# Searching films with (100) faces for a given work function

The task in this entry is to find, among 10 films with (100) faces, one whose work function is 4.79 eV within 0.07 eV. Each candidate is calculated separately with PBEsol in VASP.

The following table collects the mean nearest-neighbour distances of the candidates, taken from earlier calculations.

| candidate | crystal structure | film | mean nearest-neighbour distance (Å) |
|---|---|---|---|
| Al2Cu3(100) | C2/m | 10.6 Å | 2.4860 |
| Ca2Pd2Ge(100) | Fdd2 | 9.9 Å | 2.6523 |
| In3SbAs2(100) | – | 8 Å, As at the surface | 2.9283 |
| Si4SnC(100) | Imm2 | 7.1 Å | 2.1520 |
| NbS2(100) | rutile | 12.0 Å | 2.3665 |
| HfSi2(100) | Fddd | 3.8 Å | 2.5146 |
| CoReB(100) | Pnma | 8.3 Å | 2.1227 |
| InAg2IN2(100) | I-4m2 | 6.4 Å | 2.2915 |
| YNi2P2(100) | I4/mmm | 7.7 Å | 2.3201 |
| TiTaSi4(100) | C2/m | 13.6 Å | 2.5223 |

Among films with (100) faces, a larger mean nearest-neighbour distance has mostly gone with a smaller work function in earlier results. I let this guide which candidate to try.

A first calculation, for NbS2(100), gives a work function of 5.49 eV. To bring the value down I take Ca2Pd2Ge(100), whose mean nearest-neighbour distance of 2.6523 Å is larger. It yields 3.49 eV. Drawing a straight line through the two latest results, I expect the target at a mean nearest-neighbour distance of roughly 2.4665 Å. Among those left, Al2Cu3(100), at 2.4860 Å, is nearest, and I obtain 4.50 eV. The search ends without a match. From the results so far and the rule that guided the search, the wanted crystal should have a mean nearest-neighbour distance between 2.3665 Å and 2.4860 Å, but none of the untried candidates falls in that range. The closest result was that of Al2Cu3(100), at 4.50 eV.